A formation energy of -0.495 eV/atom, within 0.020 eV/atom, is sought among 8 crystals of space group C2/m. For this purpose, the candidates are calculated individually with SIESTA at the LDA level.

The table below summarizes the mean atomic mass of each candidate, which does not need to be calculated.

```
candidate,mean atomic mass (u)
Hf2VWC4,79.98
NbSn2Se6,89.35
SnO2,50.24
PdSb2S6,60.26
TaNbP2,83.95
Sn4Te3Se,117.08
NbWSi4,64.85
B3AsN2,22.56
```

The choice of the next candidate was guided by earlier results for crystals of space group C2/m, according to which the formation energy mostly rises with the mean atomic mass.

A first calculation is performed for Hf2VWC4 and yields a formation energy of -0.678 eV/atom. With the result below the target, NbSn2Se6 is selected next for its higher mean atomic mass of 89.35 u. This yields -0.486 eV/atom. This crystal is thus the one sought, and no further candidates were calculated. In total, two runs were made.